Which of 11 crystals of space group I4/mcm has an effective hole mass of 0.63 mₑ, within 0.07 mₑ? The effective hole mass is calculated with r2SCAN in GPAW 26.7.0, one candidate at a time. Values of the minimum direct gap, taken from earlier calculations, are listed for all candidates.

| candidate | minimum direct gap (eV) |
|---|---|
| CdPbTe2 | 0.6 |
| KInTe2 | 1.6 |
| SrHfO3 | 4.7 |
| AlGaS2 | 0.5 |
| SrPbO3 | 0.4 |
| YTlSe2 | 1.8 |
| AlGaTe2 | 0.6 |
| KPb2Br5 | 3.5 |
| AlTlTe2 | 0.9 |
| KGe2Br5 | 2.4 |
| KSn2Br5 | 2.8 |

The choice is guided by earlier results for crystals of space group I4/mcm: a larger minimum direct gap usually comes with a larger effective hole mass. First candidate: CdPbTe2. Its effective hole mass comes out as 1.12 mₑ. Too high. Next is a crystal with a smaller minimum direct gap: SrPbO3, at 0.4 eV. It gives 0.58 mₑ. The result is within the tolerance. This crystal is the one sought, found after two runs.